### Volume per atom across crystals of space group P6_3/mmc that contain carbon: finding a suitable candidate

The task is to find which of 8 crystals of space group P6_3/mmc that contain carbon has a volume per atom of 13.889 Å³, within 0.100 Å³. The volume per atom is computed with PET-MAD-S 1.6 in UPET 0.3.1, one candidate at a time.

The table below gives the known mean atomic mass of each candidate.

| candidate | mean atomic mass (u) |
|---|---|
| Hf2SnC | 121.93 |
| GaMo2C | 68.41 |
| Ti2AlC | 33.68 |
| Ti3AlC2 | 32.43 |
| Ti3C2 | 33.52 |
| Ti2GaC | 44.37 |
| Nb2SnC | 79.13 |
| Ti2InC | 55.64 |

In earlier results for crystals of space group P6_3/mmc that contain carbon, candidates with a higher mean atomic mass mostly showed a larger volume per atom. That trend guides the selection here. The calculation for Ti2InC, our first candidate, returns 15.009 Å³. Since the value is too high, the next choice is Ti2AlC, whose mean atomic mass of 33.68 u is lower. It yields 13.888 Å³. That result is within the tolerance, so this crystal is the one sought.